# Finding the strain along [0001] under uniaxial stress that gives Al4C3 (R-3m) a target mean nearest-neighbour distance

We want to find the strain along [0001] under uniaxial stress at which Al4C3 (R-3m) has a mean nearest-neighbour distance of 1.987 Å, to within 0.001 Å, using PBEsol in SIESTA 5.4.2. Only the settings 0, +0.75, +1.5 and +2.25 % are available for runs, so the search is limited to these.

Starting from 0 %, the result is 1.976 Å. Our current value is too low. Physics points the way here: stretching a crystal usually moves its atoms apart. Following that, we moved to +0.75 % and obtained 1.982 Å. The linear estimate from the last two runs is about +1.38 %. The closest setting we can use is +1.5 %, which yields 1.987 Å. This lies within the tolerance of the target, so the search ends here, after three runs.